The aim here is to find the biaxial strain in the (001) plane at which the mean nearest-neighbour distance of W5Mo2 (I4/mmm) reaches 2.744 Å within 0.002 Å, using PBEsol calculations in SIESTA. Runs are available at -1.2, 0, +1.2 and +2.4 % and at no other settings, which means the setting in question can only be one of these.

At 0 %, the first value obtained is 2.730 Å. It is known that stretching a crystal usually moves its atoms apart. With the current value too low, this pointed the search toward +2.4 %, and the run there gave 2.759 Å. A straight line through the last two runs reaches the target at about +1.2 %, so the nearest available setting, +1.2 %, is taken next and gives 2.744 Å. Since the value is within the tolerance, the search ends at this run, having used three runs in total.